**A crystal with a chosen maximum zone-centre phonon frequency without LO shift, picked from crystals of space group Cmmm**

Target: a maximum zone-centre phonon frequency without LO shift of 282 cm⁻¹, within 20 cm⁻¹. Candidates: 11 crystals of space group Cmmm. Each is calculated in turn with SevenNet-l3i5 in SevenNet.

From earlier calculations, the candidates have the following values of volume per atom.

```
candidate,volume per atom (Å³)
Al8CoRh2IrRu4,13.5
GeTeO4,12.1
Y3TaO7,13.8
Hf2Ti2CN,14.4
NbV2W3,15.6
ZnCdH4,10.2
CrCoF4,12.6
Co3Pd2Si3Ge2,13.9
ScTaO4,12.2
AlCu2Ir,13.4
GeSnO4,11.2
```

For crystals of space group Cmmm, earlier results indicate that the maximum zone-centre phonon frequency without LO shift is mostly lower where the volume per atom is larger. The search uses this to decide which candidate to try. First candidate: AlCu2Ir, with 369 cm⁻¹. That is too high. So the next candidate has a larger volume per atom: Co3Pd2Si3Ge2, with 13.9 Å³. It gives 464 cm⁻¹. Co3Pd2Si3Ge2 goes against the rule of thumb. Its result is further from the target. The volume per atom alone does not decide. The search continues. Result above target. Next candidate Hf2Ti2CN, whose volume per atom of 14.4 Å³ is larger. It gives 523 cm⁻¹. For Hf2Ti2CN, the value moved the wrong way. The volume per atom is not the only factor. The search goes on. To lower the result, a candidate with a larger volume per atom was selected, namely NbV2W3 (15.6 Å³). It gave 289 cm⁻¹. That matches 282 cm⁻¹. Search done after four runs.